### Locating a target volume per atom for Zr3Se2S4 (P-1) by scanning the biaxial strain in the (001) plane

This work finds, by r2SCAN+D3(BJ) calculations with VASP 6.6.1, the biaxial strain in the (001) plane for which the volume per atom of Zr3Se2S4 (P-1) equals 23.78 Å³ to within 0.03 Å³. The accessible settings are limited to -0.5, 0, +0.5 and +1 %.

At +0.5 %, the initial calculation yields 23.94 Å³.

At this stage the result is too high. It is known that stretching a crystal usually gives it more volume. The search therefore moves to 0 %, which yields 23.76 Å³.

Since this matches the target of 23.78 Å³ within the tolerance, no further runs are needed.